### Solution: choosing among crystals that contain oxygen by density

Problem: which of 11 crystals that contain oxygen has a density of 4.78 g/cm³, to within 0.20 g/cm³? We calculate the density with PBEsol in GPAW, one candidate at a time. Below is the mean atomic mass of each candidate, known before the search starts.

| candidate | mean atomic mass (u) |
|---|---|
| SnSiO4 (P6_3mc) | 35.1 |
| MgRuO3 (R-3) | 34.7 |
| TiWO4 (Cmmm) | 49.3 |
| AlAsO4 (P3_221) | 27.7 |
| TiSiO4 (P6_3mc) | 23.3 |
| MgZn2O3 (I-4m2) | 33.8 |
| WPbO4 (P2_13) | 75.8 |
| MgOsO3 (R-3) | 52.5 |
| CrCoO4 (Pnma) | 29.2 |
| GeSn3O8 (P2/m) | 46.4 |
| KLaZr2O6 (I-42m) | 45.6 |

Among crystals that contain oxygen, a higher mean atomic mass has so far mostly gone with a higher density. This guides the choice of the next candidate. Starting with TiSiO4, we find a density of 1.86 g/cm³. As the value falls short of the target, the next candidate is chosen with a higher mean atomic mass. This is KLaZr2O6 (45.6 u), which yields 5.57 g/cm³. The value exceeds the target, so MgRuO3, with a lower mean atomic mass of 34.7 u, comes next and gives 5.62 g/cm³. For MgRuO3 the rule of thumb fails, since its result lies further from the target. Other factors besides the mean atomic mass matter, and the search continues. We are above the target. Next is CrCoO4, with a lower mean atomic mass of 29.2 u. Its result is 4.66 g/cm³. That makes it the crystal we set out to find.